### Finding a desired electronic permittivity among crystals that contain fluorine

Target: an electronic permittivity of 3.044, within 0.050. Candidates: 10 crystals that contain fluorine. Method: PBE in VASP 6.6.1, one candidate per run. Earlier calculations give the minimum direct gap of each candidate:

| candidate | minimum direct gap (eV) |
|---|---|
| NaBF4 (Cmcm) | 8.1 |
| LiAgF2 (P3m1) | 1.8 |
| ZnF2 (rutile) | 3.5 |
| K2ClF (P4/mmm) | 5.0 |
| CdHOF (P6_3mc) | 2.2 |
| BeF2 (P6_222) | 8.1 |
| RbKCd2F6 (Fm-3m) | 3.1 |
| BeF2 (P3_121) | 8.4 |
| Ca3PF3 (Pm-3m) | 2.3 |
| ZnF2 (fluorite) | 4.0 |

This trend holds for crystals that contain fluorine in earlier results: a larger minimum direct gap mostly means a lower electronic permittivity. It guides the next choice.

The search begins with K2ClF, which gives 2.108. Since this is too low, a crystal with a smaller minimum direct gap is taken next: CdHOF, with a minimum direct gap of 2.2 eV, which gives 2.862. Since the value is too low, we try LiAgF2. Its minimum direct gap of 1.8 eV is smaller. The result is 3.065. This crystal matches the target of 3.044. No further candidates are needed.